We look for the biaxial strain in the (0001) plane at which LaTi2BiO6 (R32) has a density of states near the Fermi level of 0.405 states/eV per atom, within 0.006 states/eV per atom. The runs use r2SCAN in GPAW. The available settings are -0.8, 0, +0.8 and +1.6 %. No other settings can be run.

At +1.6 %, the first run gives 0.339 states/eV per atom. After a first run at the end of the range that came out too low, only one direction is left. +0.8 % gives 0.368 states/eV per atom. A straight line through the last two runs reaches the target near −0.22 %. The closest available setting is 0 %, which gives 0.402 states/eV per atom. This lies within the tolerance of the target. The search took three runs.